**The biaxial strain in the (001) plane at which GeSn (zinc blende) reaches a given mean nearest-neighbour distance**

Goal: the biaxial strain in the (001) plane where GeSn (zinc blende)'s mean nearest-neighbour distance comes to 2.6320 Å, within 0.0030 Å. Calculations are done with PBEsol in Quantum ESPRESSO. Runs are possible only at -3, -1.5, 0, +1.5 and +3 %.

We begin at 0 % and get 2.6453 Å. The result is too high. Recall that stretching a crystal usually moves its atoms apart. We therefore try −1.5 % and get 2.6313 Å. The value lies within the tolerance, so we stop.